The aim is to find, among 8 crystals that contain sulfur, a crystal whose minimum direct gap is 2.72 eV to within 0.10 eV. Candidates were calculated one after another using DD-r2SCANH in VASP 6.6.1. Before these calculations, all structures were relaxed with HSE06+D3.

The table below lists the mean atomic mass of each candidate, which is already known.

<table>
<tr><th>candidate</th><th>mean atomic mass (u)</th></tr>
<tr><td>Mg2Al2Te2S3 (P-3m1)</td><td>50.44</td></tr>
<tr><td>CS2 (Cmce)</td><td>25.38</td></tr>
<tr><td>Bi2S2O (P4/nmm)</td><td>99.62</td></tr>
<tr><td>CS2 (P4_2/mnm)</td><td>25.38</td></tr>
<tr><td>Mg2In2Te2S3 (P-3m1)</td><td>69.96</td></tr>
<tr><td>HgS (P3_221)</td><td>116.33</td></tr>
<tr><td>Mg2Ga2Te2S3 (P-3m1)</td><td>59.94</td></tr>
<tr><td>CS2 (Pnma)</td><td>25.38</td></tr>
</table>

The selection is guided by earlier results for crystals that contain sulfur: in these, a higher mean atomic mass mostly goes with a smaller minimum direct gap. The value obtained for CS2 (Cmce), the starting candidate, is 5.78 eV. To lower the result, a candidate with a higher mean atomic mass is needed. Bi2S2O, at 99.62 u, gives 1.31 eV. The last two results define a straight line. It reaches the target at a mean atomic mass of about 76.20 u. Among those left, Mg2In2Te2S3 is closest, at 69.96 u, and gives 2.76 eV. Since the value is within the tolerance, this crystal is identified as the one sought, and no further candidates need to be examined.